The question was at which biaxial strain in the (0001) plane the volume per atom of ZnS (R3m) reached 19.61 Å³, within 0.06 Å³. We answered it with PBEsol calculations in VASP. We could run the calculations at 0, +1.5, +3 and +4.5 % and at no other settings.

A first run at +4.5 % came out at 20.45 Å³. We had a value that was too high. The physics was clear: stretching a crystal usually gives it more volume. So +1.5 % came next. Its result was 19.63 Å³. This was within the tolerance. The search stopped.